The question here is at which pressure the mean nearest-neighbour distance of HgTe (zinc blende) reaches 2.81 Å, within 0.01 Å. I answered it with PBE calculations in GPAW. I should say that runs are possible at 0, 1, 2, 3 and 4 GPa and at nothing in between.

Starting at 2 GPa, the result was 2.83 Å.

The value so far is too high. Since pressure usually brings the atoms closer together, the next setting belongs on the side that corrects this, so I tried 3 GPa, which gives 2.81 Å.

That meets the target within the tolerance, so there was no need to go further. In all, the search used two runs.